Here we search for the share of Ni replaced by Pd that gives FeNi3 (Cu3Au type) a maximum lasting d-shell moment of 2.947 μB, to within 0.020 μB. The calculations are done with PBEsol+DMFT, using w2dynamics 1.1.5 on the bands of Quantum ESPRESSO 7.5. These calculations did not relax the structures themselves. The structures had already been relaxed with PBEsol. The calculations assume a paramagnet at 600 K. We cannot choose any setting we like here. The only ones we can run are 0, 16.7, 66.7, 83.3 and 100 %.

As a starting point we choose 100 %, and the calculation gives 2.990 μB. With 66.7 %, the next run gives 2.886 μB. We chose this setting because the first run, made at one end of the range, gave a value that was too high, which leaves only the settings on one side. A linear estimate from the last two runs puts the target at about 86 %. The nearest setting we can use is 83.3 %, which gives 2.941 μB. This is within the tolerance, so we stop. In total the search needed three runs.

The table below lists every run described above, in the order in which it was made.

| share replaced (%) | max. lasting moment of a d shell (μB) |
|---|---|
| 100 | 2.990 |
| 66.7 | 2.886 |
| 83.3 | 2.941 |